At which biaxial strain in the (001) plane does the mean nearest-neighbour distance of ThTc2Si2 (I4/mmm) come to 2.6064 Å, within 0.0005 Å? This is determined here with SevenNet-l3i5 calculations carried out in SevenNet 0.13.0. It should be kept in mind that the runs are restricted to the settings -1.6, -0.8, 0, +0.8 and +1.6 %.

The search begins at 0 %, where the result is 2.6042 Å. Stretching a crystal usually moves its atoms apart, as is known from physics. With the current value too low, this fixes the side on which the next setting lies, and +1.6 % was therefore run. Its result was 2.6063 Å. This result lies close enough to the target, so no further runs are needed.